For ZrTi2Pb3O9 (Cmmm), which pressure gives a mean nearest-neighbour distance of 2.076 Å, within 0.001 Å? Each run is a PBEsol calculation in the unnamed plane-wave code. The set of possible settings is fixed. It consists of 0, 2.5, 5 and 7.5 GPa.

A first calculation at 0 GPa yields 2.086 Å. Because pressure usually brings the atoms closer together and the current value is too high, the next setting to try is 2.5 GPa. This yields 2.081 Å.

By a linear estimate the target lies near 5.0 GPa. The nearest setting available is 5 GPa. Result: 2.076 Å. This lies within the tolerance. The search ends.